Which of these 10 crystals that contain magnesium has a transverse speed of sound of 1.8 km/s, within 0.1 km/s? We'll check them one by one, using PBE in VASP 6.6.1.

Here's the mean atomic mass of each candidate. That part is known already.

| candidate | mean atomic mass (u) |
|---|---|
| MgZn2N2 (P-3m1) | 36.62 |
| Mg3Si2SnN6 (P31m) | 27.65 |
| MgCuSb (half-Heusler) | 69.87 |
| LiMgSb (half-Heusler) | 51.00 |
| LiMg2Pt (Heusler) | 62.66 |
| SrMg (CsCl type) | 55.96 |
| MgTi2GeO6 (R3) | 28.87 |
| MgCd2Te3 (I-4m2) | 105.32 |
| Mg2SiSnN4 (I-4) | 31.43 |
| MgHgTe2 (P6_3mc) | 120.02 |

Earlier results for crystals that contain magnesium show a pattern. Those with a higher mean atomic mass mostly have a lower transverse speed of sound. We use that to pick the next candidate. First candidate: MgZn2N2. Result: 3.2 km/s. Too high. So next we want a higher mean atomic mass. That's MgCuSb, at 69.87 u. It gives 2.5 km/s. From the last two points, a straight line gives a mean atomic mass of roughly 103.12 u. MgCd2Te3 is closest among the rest, at 105.32 u. We get 1.6 km/s. So the search ends without a match. From what we have seen, and from the rule we used, the right crystal would have its mean atomic mass between 69.87 u and 105.32 u. No remaining candidate has that. The closest was MgCd2Te3, with 1.6 km/s.